The task is to find, among 13 crystals that contain phosphorus, one with a maximum zone-centre phonon frequency without LO shift of 670 cm⁻¹ within 20 cm⁻¹. Candidates are calculated one by one with PET-OMAD-S in UPET.

The mean atomic mass of each candidate is already known:

```
candidate          mean atomic mass (u)
Al2In2Sb3P (P3m1)                 84.98
Al4AsP3 (Cm)                      34.47
AlGa2P3 (P3m1)                    43.23
AlIn4P5 (Cm)                      64.11
CaTiPN (R3m)                      33.23
GaB2PN2 (P3m1)                    25.06
CsBaInP2 (P-4m2)                  89.40
Ga2InP3 (Imm2)                    57.86
In3Sb2P (P3m1)                   103.16
Al3PN2 (Cmc2_1)                   23.32
Al6Sb2As3P (Cm)                   55.10
Si2P2O (Cmc2_1)                   26.82
NiP2 (Pa-3)                       40.21
```

Among crystals that contain phosphorus, a higher mean atomic mass has mostly gone with a lower maximum zone-centre phonon frequency without LO shift in earlier results, and the search uses this as a guide.

First comes In3Sb2P. Its maximum zone-centre phonon frequency without LO shift is 291 cm⁻¹.

This is too low, so the next candidate has a lower mean atomic mass: Al6Sb2As3P, at 55.10 u. It gives 403 cm⁻¹.

Too low, so the search moves to a lower mean atomic mass. The choice is Al3PN2, with 23.32 u, which gives 669 cm⁻¹.

Its result meets the target of 670 cm⁻¹ within the tolerance, and the search among the crystals ends.